The aim is to find the thickness of a film with (110) faces at which the mean nearest-neighbour distance of CdSe (rock salt) reaches 2.665 Å within 0.007 Å. Each run uses PBEsol in VASP. Only the settings 4, 8, 12 and 16 Å are available for calculation.

The first run, at 4 Å, gives 2.592 Å. At the starting setting, which lies at one end of the range, the value came out too low. All remaining candidates lie on one side of this setting. Of these, 12 Å was run next. Its result is 2.704 Å. The target lies between the results at 4 Å and 12 Å. The next run is at 8 Å, between the two, and gives 2.660 Å. The deviation from 2.665 Å is within the tolerance. In total, the search took three runs.